At which strain along [11-20] under uniaxial stress does the band gap of Ga2O3 (R-3c) reach 2.75 eV, within 0.01 eV? Calculations with vdW-DF-cx in SIESTA answer this. The geometries used here were relaxed with another method, PBEsol. Runs are possible only at -2.4, -1.2, 0, +1.2 and +2.4 %.

At 0 %, the first run gives 2.68 eV. Too low. One point cannot show the direction. We try -2.4 % and get 2.75 eV. This is within the tolerance of the target value. We stop here after two runs.